## ZnCuSn2O4 (P4mm): pressure needed for a given density

Target: density of 6.603 g/cm³ for ZnCuSn2O4 (P4mm), within 0.040 g/cm³. Setting to vary: pressure. Calculations with r2SCAN+rVV10 in the unnamed code. The available settings are 0, 2, 4, 6 and 8 GPa. Nothing in between can be run.

Started at 0 GPa. Result: 6.332 g/cm³. Value too low at this point. Pressure raises the density, so we try 4 GPa next. The run gives 6.798 g/cm³.

From a straight line through the last two results: about 2.3 GPa. Nearest setting, 2 GPa, gives 6.590 g/cm³. Close enough to 6.603 g/cm³. Search done after three runs.